Selection of antimony-doped crystals by substitution energy

The question was which of 11 antimony-doped crystals had a substitution energy of 6.6 eV, within 0.2 eV. It was answered by PBE calculations in VASP, one candidate after another. The table below lists the distance to the site's neighbours of the candidates, taken from earlier calculations.

| candidate | crystal structure | defect | mean distance to neighbours (Å) |
|---|---|---|---|
| Ga7Te10 | R32 | Sb-doped, cell of 34 atoms | 2.6760 |
| Sc4Ir7Si6 | Im-3m | Sb-doped, cell of 34 atoms | 2.6667 |
| MgZnO2 | R-3m | Sb-doped, −1.6% biaxial strain in the (0001) plane, cell of 28 atoms | 2.2721 |
| MgSnBi2 | R3m | Sb-doped, cell of 28 atoms | 3.0537 |
| LiSi2N3 | Cmc2_1 | Sb-doped, cell of 36 atoms | 2.0825 |
| WS2 | – | Sb-doped, sheet, cell of 36 atoms | 2.7999 |
| Mg4SiGeO8 | P3m1 | Sb-doped, cell of 28 atoms | 2.3597 |
| MgZn2HgS4 | P3m1 | Sb-doped, cell of 32 atoms | 2.6729 |
| Ni2SiO4 | spinel | Sb-doped, cell of 28 atoms | 2.2625 |
| Si4GeSn3 | P-43m | Sb-doped, cell of 32 atoms | 2.6773 |
| Sn2Pb3SeS4 | Cm | Sb-doped, cell of 30 atoms | 2.8782 |

Candidates were chosen using a trend seen in earlier results for antimony-doped crystals, where a larger distance to the site's neighbours mostly came with a lower substitution energy.

1. The search started from Sb-doped WS2, which gave 2.7 eV.
2. The value fell short of the target, so the search moved to a smaller distance to the site's neighbours, taking Sb-doped Mg4SiGeO8 (2.3597 Å). It gave 5.4 eV.
3. A straight line through the last two results put the target at a distance to the site's neighbours of about 2.1641 Å. Of the crystals left, Sb-doped LiSi2N3 came nearest (2.0825 Å), and it gave 6.5 eV.

The search ended here, since this crystal was the one being looked for.